We have 11 crystals of space group P-3m1. We want one whose electronic permittivity is 2.58, give or take 0.20. Candidates are calculated one by one with PBEsol in VASP. Earlier calculations give the minimum direct gap of each candidate. They are listed below.

```
candidate   minimum direct gap (eV)
SrCa2Se3                       2.73
SrCa2Te3                       2.39
Hf2GeO6                        2.27
K2GeF6                         6.05
Sr3HfTi2O9                     2.44
Ag2PtF6                        1.88
Cs2PtF6                        2.63
MgCd2F6                        3.73
Ce2SnO6                        1.71
Mg4ZnCdO6                      2.19
SrCa2S3                        2.88
```

We use a rule from earlier results for crystals of space group P-3m1. A larger minimum direct gap usually comes with a lower electronic permittivity. This guides the choice.

The first candidate is Hf2GeO6. Its electronic permittivity comes out at 5.86. A larger minimum direct gap should bring the value down. So we try MgCd2F6, at 3.73 eV. The result is 2.64. This crystal meets the target of 2.58. The search is complete.